At which biaxial strain in the (0001) plane does the band gap of Y3AlCdS7 (P6_3) reach 2.08 eV, within 0.01 eV? We answer this with PBEsol calculations in VASP. Only the settings -0.75, 0, +0.75 and +1.5 % are available for runs.

The first run, at 0 %, gives 2.13 eV. This is above the target, but one point does not give a direction. A second run at +1.5 % gives 2.20 eV.

Draw a straight line through the last two results: it hits the target near −1.07 %. The nearest setting we can use is −0.75 %, and it gives 2.08 eV. This meets the target within the tolerance, and the search ends.